Searching sheets that contain sulfur for a target electron affinity

We search 12 sheets that contain sulfur for an electron affinity of 3.73 eV, allowing 0.08 eV. One candidate at a time is calculated with HSE03 in VASP 6.6.1. The geometries are those obtained by relaxing each crystal with PBE. The band gap of every candidate is already known from earlier calculations. The table lists these values.

| candidate | band gap (eV) |
|---|---|
| HfSnS4 | 0.983 |
| Mo3Se2S4 | 1.889 |
| Zr3Se5S | 1.141 |
| Ga2SeS | 2.695 |
| ZrSnS4 | 0.903 |
| ZrTiSnS6 | 1.140 |
| Sb2S3 | 1.649 |
| ZrSn2S6 | 1.583 |
| CoC2S2N2 | 1.611 |
| CrSBr | 1.561 |
| TiSnS4 | 0.576 |
| MoS3 | 1.802 |

For sheets that contain sulfur, earlier results link band gap and electron affinity: where the band gap is larger, the electron affinity is mostly smaller. This trend guides the choice.

For the first candidate, ZrSn2S6, the result is 5.59 eV. The value exceeds the target. A crystal with a larger band gap is next, Mo3Se2S4 with 1.889 eV, and it gives 4.11 eV. Too high, so we move to a larger band gap. For Ga2SeS, with 2.695 eV, the result is 3.70 eV. That meets the tolerance. The search ends here after three runs.